In this protocol the minimum direct gap of 11 crystals of four elements is calculated one crystal after the other with PBE+D3(BJ) in GPAW until one of them reaches 0.41 eV within 0.10 eV.

For each candidate, the formation energy is already known from previous calculations, as the table shows.

| candidate | formation energy (eV/atom) |
|---|---|
| Mo4TeSeS6 (P3m1) | -0.8578 |
| Ca2SnPbF8 (P4mm) | -3.0015 |
| CdBiClO2 (P2_1/m) | -1.2650 |
| MoGeP2F4 (Amm2) | -1.1874 |
| ZrHfSeS3 (Cm) | -1.6061 |
| Ga7InTe3Se5 (P3m1) | -0.4372 |
| BiAsTeSe2 (R3m) | -0.1610 |
| ZrHfN2Cl2 (C2/m) | -1.9506 |
| ZnAl2P2I2 (Fmm2) | -0.3986 |
| BiSbSe2I2 (Pmn2_1) | -0.5365 |
| In4TeSeS2 (Cm) | -0.4763 |

In earlier results for crystals of four elements, those with a higher formation energy have mostly shown a smaller minimum direct gap, and the selection of candidates relies on this.

We begin with Ca2SnPbF8, and the calculation gives 3.34 eV.

Since the result lies above the target, we turn to a crystal with a higher formation energy, namely BiSbSe2I2 at -0.5365 eV/atom. It gives 1.39 eV.

This is too high, so the next candidate should have a higher formation energy. We choose ZnAl2P2I2, whose formation energy is -0.3986 eV/atom, and obtain 1.36 eV.

To bring the value down toward the target, a crystal with a higher formation energy is chosen next: BiAsTeSe2, at -0.1610 eV/atom, which gives 0.41 eV.

The crystal therefore matches the target within the tolerance and is the one the search was looking for.